### Tuning the density of Ni2Cu4Pt (R3m) by varying the strain along [0001] under uniaxial stress

For Ni2Cu4Pt (R3m), find the strain along [0001] under uniaxial stress that gives a density of 11.06 g/cm³, within 0.01 g/cm³. Method PET-OMat-S, program UPET. The settings are limited to -1, 0, +1 and +2 %.

First run at 0 %: 11.00 g/cm³. Value too low. Because stretching a crystal usually lowers its density, the search moves to -1 %. Result: 11.06 g/cm³. The target of 11.06 g/cm³ is met within tolerance, so the search stops here.